This entry searches 10 crystals of space group P1 for a Debye temperature of 279 K, allowing a deviation of 20 K. Each candidate is calculated separately with PET-OMAD-S in UPET.

The table below gives, for each candidate, the volume per atom obtained in earlier calculations.

| candidate | volume per atom (Å³) |
|---|---|
| Si5Ge7P16 | 19.98 |
| GePbBi2Te5 | 32.93 |
| AlIn5AsP5 | 24.92 |
| CdPb3Te2SeS | 28.51 |
| Mg2WMoH4O10 | 11.81 |
| TaNbMo2As8 | 17.14 |
| Si8Ge2SnC | 19.27 |
| MgZn3Si4N8 | 10.37 |
| Ta3Nb3P2N4 | 12.44 |
| Mg4Si2GeSnN8 | 11.70 |

Within crystals of space group P1, earlier calculations show that a lower Debye temperature mostly accompanies a larger volume per atom. Candidates are chosen with this in mind.

The first candidate is MgZn3Si4N8, for which the Debye temperature comes out as 761 K. The value lies above the target. The search therefore turns to CdPb3Te2SeS, whose volume per atom of 28.51 Å³ is larger, and obtains 173 K. A straight line through the preceding two results points to a volume per atom of about 25.24 Å³. The candidate nearest this value is AlIn5AsP5 (24.92 Å³), for which 292 K is obtained. This crystal therefore meets the requirement, and the search ends.